The question is which of 11 crystals of space group Cm has a band gap of 1.990 eV, within 0.080 eV. The band gap is calculated with PBEsol in GPAW 26.7.0, one candidate at a time.

For each candidate the formation energy is already known from earlier calculations, and these values are collected in the following table.

```
candidate     formation energy (eV/atom)
LaScTa2O8                        -3.1791
Sn2Pb8Te5Se5                     -0.4150
Hf2Pt2SeS7                       -0.9049
HfNbAs4                          -0.6218
In2SiSnO7                        -1.9110
Ge4SnC                            0.4438
Al8Si3C3                          0.1231
AlIn2AsP2                        -0.3001
Si4Ge4PbC                         0.2698
ZnCd3SeS3                        -0.6442
TiW2MoSi5                        -0.3918
```

Among crystals of space group Cm, a higher formation energy has generally gone together with a smaller band gap in earlier results, which helps to decide which candidate to try.

The calculation for Si4Ge4PbC, the first candidate, yields a band gap of 0.000 eV. The value is too low, which points to a lower formation energy. The next choice, Hf2Pt2SeS7 at -0.9049 eV/atom, yields 0.453 eV. That is too low, so a crystal with a lower formation energy is chosen next: In2SiSnO7, whose formation energy is -1.9110 eV/atom. It gives 1.995 eV. This result lies within the tolerance, and the crystal is the one sought.